# Finding a crystal with a required effective electron mass among crystals that contain zinc

In this example we ask which of 11 crystals that contain zinc has an effective electron mass of 0.310 mₑ, within 0.010 mₑ. The effective electron mass is calculated for one candidate at a time, using PBE+D3 in CP2K 2026.2. The geometry of each crystal was fixed in advance by a relaxation with PBE. Earlier calculations have already given the minimum direct gap of every candidate. These values are collected in the following table.

| candidate | minimum direct gap (eV) |
|---|---|
| Zn5SeS4 (R3m) | 1.46 |
| ZnHgPbTe3 (P3m1) | 0.54 |
| Cs6ZnCdBr10 (I-42m) | 3.30 |
| Cs2ZnSnBr6 (I4/m) | 1.85 |
| LiZnP2HO7 (P-1) | 4.56 |
| ZnSnO3 (R32) | 1.15 |
| Li2ZnCdP2 (R3m) | 0.84 |
| Cs2SrZnBr6 (I4/m) | 2.69 |
| Zn3CdSe4 (Pmm2) | 0.85 |
| Zn2GeSnN4 (Pc) | 0.83 |
| BaZnPF (P4/nmm) | 0.43 |

For crystals that contain zinc, earlier results suggest a simple rule: where the minimum direct gap is larger, the effective electron mass is mostly larger as well. We let this rule guide the search. For the first run we choose Cs2SrZnBr6, and obtain 0.330 mₑ. This is too high, so we next choose a crystal with a smaller minimum direct gap: Zn5SeS4, whose minimum direct gap is 1.46 eV. It gives 0.148 mₑ. We are below the target, so we look for a larger minimum direct gap. The choice falls on Cs2ZnSnBr6, with 1.85 eV, which gives 0.244 mₑ. In summary, the search closes without a result. The results so far and the guiding rule point to a minimum direct gap between 1.85 eV and 2.69 eV, but no untried candidate lies in that range. Across three runs, the closest value was 0.330 mₑ, obtained for Cs2SrZnBr6.